For Ta2NbVN4 (P3m1), which pressure gives a density of 9.529 g/cm³ within 0.010 g/cm³? Calculations with r2SCAN in the unnamed plane-wave code answer this. We can run at 0, 1.5, 3, 4.5 and 6 GPa and at no other setting.

Run 1 at 0 GPa gives 9.413 g/cm³.
Current result: too low. From physics, pressure raises the density. So the search moves to 1.5 GPa. Result: 9.471 g/cm³.
By a straight line through the last two results, the target lies at about 3.0 GPa. Closest setting: 3 GPa. It gives 9.527 g/cm³.
This is within the tolerance. The search ends after three runs.